This section identifies which of 9 films that contain yttrium has an ionisation energy of 4.1 eV, within 0.1 eV. We calculated candidates one by one with PBE in SIESTA 5.4.2. All structures were first relaxed with PBEsol.

For each candidate, the band gap is known from earlier calculations, as shown in the following table.

```
candidate        crystal structure                    film  band gap (eV)
YTaO4(010)                    P2/c                  10.8 Å            4.1
Y2ScInN4(010)                 C2/m                   5.0 Å            0.1
YScInN3(001)                     –  10 Å, Y at the surface            0.6
YAl2InN4(11-20)                R3m                   6.3 Å            0.6
YSc2N3(110)                 I4/mmm                   4.6 Å            0.3
YZnPO(11-20)                  R-3m                   5.8 Å            1.3
YSc2In3N6(100)                   –  10 Å, Y at the surface            0.3
Y3Si2I(11-20)                P-3m1                   4.1 Å            0.4
YAlInN3(11-20)                P3m1                   9.7 Å            0.5
```

The choice of candidates followed a trend from earlier results for films that contain yttrium. In these, the band gap and the ionisation energy mostly rise together.

The first calculation, for Y2ScInN4(010), gives 3.0 eV. The value is too low. The next candidate, YZnPO(11-20), has a larger band gap of 1.3 eV and gives 4.0 eV. The result is within the tolerance, so the search ends with this crystal after two runs.